Finding a crystal with a given effective electron mass among crystals that contain nitrogen

Among 11 crystals that contain nitrogen, the one with an effective electron mass of 0.441 mₑ is to be found, to within 0.020 mₑ. The candidates are calculated one at a time in VASP with PBEsol.

Before the search is started, the known values of band gap for the candidates are listed, taken from earlier calculations.

```
candidate         band gap (eV)
Sc2GaBN4 (Pm)              1.79
Al3In5N8 (P3m1)            0.50
ZnCdC2N4 (P-3m1)           2.13
HfSi5N8 (R-3m)             1.77
CuCNO (P6_3mc)             1.35
MgZn3C4N8 (C2)             3.52
Ge5SnN8 (R-3m)             1.32
Y2GaInN4 (R3m)             1.01
Sc5AlIn2N8 (P2)            1.27
As3N5 (Imm2)               1.05
BN (zinc blende)           4.28
```

From earlier results it is known that, for crystals that contain nitrogen, the effective electron mass is mostly larger when the band gap is larger. This rule, which is limited to crystals that contain nitrogen, is followed here. A value of 0.318 mₑ is obtained for Y2GaInN4, the first candidate. A larger band gap should bring the value up, so HfSi5N8 is chosen, with 1.77 eV. Its result is 0.445 mₑ. The target, 0.441 mₑ, is met within the tolerance, so the search ends with this crystal after two runs.